The task is to find a crystal with a density of states near the Fermi level of 0.89 states/eV per atom, within 0.03 states/eV per atom, among 8 crystals of space group P4/mmm that contain tungsten. The density of states near the Fermi level of each candidate is computed separately with WC in SIESTA.

Each candidate's mean atomic mass, known in advance, is given below.

| candidate | mean atomic mass (u) |
|---|---|
| NiW | 121.27 |
| Ta3Ru5W2 | 141.59 |
| TaCo6W | 89.80 |
| Ta3Al5W2 | 104.54 |
| HfCo2W | 120.05 |
| ReWO6 | 58.26 |
| Na2TiWO6 | 37.37 |
| HfFe2W | 118.50 |

Among crystals of space group P4/mmm that contain tungsten, a higher mean atomic mass mostly goes with a higher density of states near the Fermi level, according to earlier results. The search uses this rule.

1. A first calculation, for ReWO6, yields a density of states near the Fermi level of 0.16 states/eV per atom.
2. The result is below target, so a higher mean atomic mass is called for. NiW has 121.27 u and comes out at 0.90 states/eV per atom.

This crystal is the one sought, and the search ends.